The question is which pressure gives AlB3P2N2 (R3m) a density of 3.009 g/cm³, within 0.007 g/cm³. It was answered by calculations with GFN1-xTB in tblite. Calculations are available only at the following settings: 0, 3, 6 and 9 GPa.

A first calculation at 0 GPa yields 2.957 g/cm³. The value so far is too low. Since pressure raises the density, the next setting to try is 3 GPa, which gives 3.006 g/cm³. This is within the tolerance of the target, so the search stops here after two runs.